This section looks for a density of states near the Fermi level of 0.64 states/eV per atom among 8 films that contain rhenium, with a tolerance of 0.02 states/eV per atom. Calculations use r2SCAN in VASP and are done one by one.

Earlier calculations provide the mean nearest-neighbour distance for all candidates. They are listed here.

| candidate | crystal structure | film | mean nearest-neighbour distance (Å) |
|---|---|---|---|
| ReMoTe2S2(110) | Imm2 | 15.0 Å | 2.477 |
| ReTe2(001) | Pa-3 | 13.1 Å | 2.640 |
| MgReN2(11-20) | P6_3/mmc | 4.3 Å | 1.893 |
| ReW2(001) | Fmmm | 6.6 Å | 2.652 |
| AlRe2B2(110) | Cmmm | 5.9 Å | 2.073 |
| RuRe3(100) | Imm2 | 5.5 Å | 2.527 |
| ReW3(010) | Immm | 8.9 Å | 2.667 |
| HfReSi(10-10) | P-62m | 6.0 Å | 2.546 |

The choice is guided by earlier results for films that contain rhenium. In these, the density of states near the Fermi level is mostly higher where the mean nearest-neighbour distance is larger.

The search begins with ReW2(001). The calculated density of states near the Fermi level is 0.91 states/eV per atom.

Too high. Next is RuRe3(100), whose mean nearest-neighbour distance is smaller at 2.527 Å. The result is 0.88 states/eV per atom.

To bring the value down, a crystal with a smaller mean nearest-neighbour distance is chosen. This is AlRe2B2(110) (2.073 Å), which gives 0.65 states/eV per atom.

This meets the target. AlRe2B2(110) gives 0.65 states/eV per atom. The search took three runs.